# Controlling the volume per atom of SiSn (P-3m1) through the strain along [11-20] under uniaxial stress

We searched for the strain along [11-20] under uniaxial stress that brought the volume per atom of SiSn (P-3m1) to 27.235 Å³, within 0.020 Å³, using GFN1-xTB calculations performed with tblite 0.8.0. The grid of settings comprised -2, -1, 0, +1 and +2 % only.

Starting at 0 %, we obtained 27.443 Å³. Because stretching a crystal usually gives it more volume, and the result up to that point was too high, -1 % was chosen next. It gave 27.355 Å³.

From the last two points, a linear estimate put the target at roughly -2.4 %. The closest setting, -2 %, was used next and gave 27.242 Å³. This agreed with the target of 27.235 Å³ within the tolerance, and no more runs were needed after three runs.